**Search among crystals of three elements for a specified Debye temperature**

The task is to find, among 12 crystals of three elements, one whose Debye temperature equals 395 K within 10 K. Each candidate is calculated in turn with UPET at the PET-OMat-S level.

Each candidate is listed with its mean atomic mass, which is known beforehand.

| candidate | mean atomic mass (u) |
|---|---|
| InPtSn (P4/mmm) | 142.87 |
| Mg2SnS3 (P-3m1) | 43.92 |
| InCuSe2 (Ima2) | 84.08 |
| ZrSiC2 (R3m) | 35.83 |
| RuSiS4 (Cmmm) | 42.90 |
| CdBi2O6 (P-31m) | 69.60 |
| CdSn3S4 (Pm-3m) | 74.60 |
| Al2CuPt (P4/mmm) | 78.15 |
| MnSnS2 (C2/m) | 59.44 |
| AlCuAg (half-Heusler) | 66.13 |
| Al3GaSb4 (Amm2) | 79.71 |
| AlCu3Ag (R3m) | 65.10 |

Earlier results for crystals of three elements show that a higher mean atomic mass mostly goes with a lower Debye temperature. This is used to guide the choice of candidates.

The first candidate is MnSnS2, and its Debye temperature comes out as 297 K. Too low a value calls for a lower mean atomic mass, and RuSiS4, with 42.90 u, is calculated next, yielding 448 K. A straight line through the last two results puts the target at a mean atomic mass of about 48.71 u. Of the remaining candidates, Mg2SnS3 comes nearest (43.92 u) and gives 402 K. This crystal is accordingly taken as the one that was looked for, and no further crystals are examined.